I look for a maximum zone-centre phonon frequency without LO shift of 473 cm⁻¹, within 20 cm⁻¹, among 11 crystals of space group Amm2. The calculations are done with PET-OMAD-S in UPET, one crystal at a time. From earlier calculations I already know the mean nearest-neighbour distance of each candidate:

<table>
<tr><th>candidate</th><th>mean nearest-neighbour distance (Å)</th></tr>
<tr><td>CdSnSbCl</td><td>2.948</td></tr>
<tr><td>Al4SbP3</td><td>2.405</td></tr>
<tr><td>B4Sb3As</td><td>2.169</td></tr>
<tr><td>Ca2GaIn</td><td>3.013</td></tr>
<tr><td>Ga4Sb3As</td><td>2.556</td></tr>
<tr><td>Sr2Mg5Pt5</td><td>2.720</td></tr>
<tr><td>Al4Sb3As</td><td>2.571</td></tr>
<tr><td>TiNbSi4</td><td>2.498</td></tr>
<tr><td>ZrNb3CN3</td><td>2.168</td></tr>
<tr><td>KBC7</td><td>1.607</td></tr>
<tr><td>Zn3GaPt3Sn</td><td>2.603</td></tr>
</table>

Among crystals of space group Amm2, a larger mean nearest-neighbour distance has mostly gone with a lower maximum zone-centre phonon frequency without LO shift in earlier results, so I let that steer the search.

1. To begin, I calculate Zn3GaPt3Sn and obtain a maximum zone-centre phonon frequency without LO shift of 217 cm⁻¹.
2. That is too low, so I turn to a crystal with a smaller mean nearest-neighbour distance: Al4SbP3, at 2.405 Å. It gives 426 cm⁻¹.
3. Too low, then. I move to B4Sb3As, whose mean nearest-neighbour distance is smaller at 2.169 Å, and get 659 cm⁻¹.

This is where the search ends without a match. The rule and the results both point to a mean nearest-neighbour distance between 2.169 Å and 2.405 Å, and no untried candidate has one there. The nearest result belongs to Al4SbP3, at 426 cm⁻¹.